Which of these 13 crystals that contain nickel has a density of 4.8 g/cm³, within 0.3 g/cm³? I answered this with PBEsol calculations in VASP 6.6.1, one candidate after another.

The mean atomic mass is already known for every candidate and is listed below.

| candidate | structure | mean atomic mass (u) |
|---|---|---|
| NiIrGe2 | Pmn2_1 | 99.04 |
| CoNiSi2Ge2 | P4/mmm | 53.18 |
| Hf3TiNi4Sn4 | P-43m | 107.75 |
| FeNiSn2 | P6/mmm | 87.99 |
| NiBr3 | R-3c | 74.60 |
| LuYNi2Sb2 | P-4m2 | 104.13 |
| V2MnGa2Ni3 | Pn-3m | 59.04 |
| FeCoNiPt | Pmmm | 92.14 |
| Mn2ZnNi4Ge | C2/m | 60.33 |
| TiNbNi4 | F-43m | 62.59 |
| Mn2Fe2Ni | I4mm | 56.05 |
| NiPt2Ru | P4/mmm | 137.48 |
| NiS2 | Pa-3 | 40.94 |

Earlier results for crystals that contain nickel show that those with a higher mean atomic mass mostly have a higher density. I use this to guide the choice.

For NiIrGe2, the first candidate, I get 11.4 g/cm³. Too high, so I move to a lower mean atomic mass and pick NiS2 (40.94 u). The result is 4.8 g/cm³. This is the crystal I was looking for.